This section searches 14 crystals that contain niobium for a longitudinal speed of sound of 8.5 km/s within 0.1 km/s. Each candidate is calculated in turn with SevenNet-0 in SevenNet 0.13.0. Earlier calculations give the volume per atom of each candidate, as the following table lists.

```
candidate   structure  volume per atom (Å³)
BaSrHfNbO6       Pmmm                 14.26
BaNaNb2O6      P4/mmm                 13.62
NbVSi4           C2/m                 13.91
TaNbCo4         F-43m                 12.77
TaNbN            P3m1                 13.74
Nb8C7N          P-3m1                 11.36
LiNbS2          P-6m2                 16.04
Hf3NbO8          Amm2                 11.22
HfTaNbN3         Amm2                 11.35
TiNbC2         P4/mmm                 10.88
TaNbC2         P4/mmm                 11.34
TaNbC2           Imma                 11.34
Li2TaNbO6        Amm2                 14.67
Ba3Nb2SnO9      P-3m1                 14.65
```

The choice follows a trend from earlier results for crystals that contain niobium: where the volume per atom is larger, the longitudinal speed of sound is mostly lower. For the first candidate, LiNbS2, the calculation yields 4.5 km/s. Since the result is too low, the next candidate has a smaller volume per atom. We choose TiNbC2 (10.88 Å³) and obtain 8.5 km/s. The value lies within the tolerance, so this is the crystal in question and no further candidates need checking.